The aim of this part of the work was to locate the pressure for which the lattice parameter a of Ag (P6_3/mmc) equals 2.8172 Å within a tolerance of 0.0020 Å. The calculations were carried out with LDA in CP2K. Since runs are possible only at 0, 2.5, 5 and 7.5 GPa, the answer is restricted to these values.

We began at 0 GPa, where the calculation yields 2.8513 Å.

It is known that pressure usually shortens the lattice parameters. As the current result was too high, this pointed to 5 GPa as the next setting, and the run there gave 2.8177 Å.

The result is thus within the tolerance, and the search concluded after two runs in total.